## Adjusting biaxial strain in the (0001) plane to reach a target density in Bi3Sb5 (R3m)

At which biaxial strain in the (0001) plane does Bi3Sb5 (R3m) have a density of 7.950 g/cm³, to within 0.010 g/cm³? Calculations with PBEsol in VASP 6.6.1 are used to answer this. At present, the calculations can be carried out at -1.5, -0.75, 0, +0.75 and +1.5 % only.

Starting at 0 %, the calculation gives 8.062 g/cm³.

Our value at this stage is too high, and stretching a crystal usually lowers its density. The next setting is therefore +0.75 %, with a result of 8.006 g/cm³.

A straight line through the last two runs reaches the target at about +1.50 %. The nearest available setting is +1.5 %, which gives 7.950 g/cm³.

The search is complete after three runs, since the value meets the tolerance.

In the table that follows, each run described so far is listed in the order in which it was made.

| strain (%) | density (g/cm³) |
|---|---|
| 0 | 8.062 |
| 0.75 | 8.006 |
| 1.5 | 7.950 |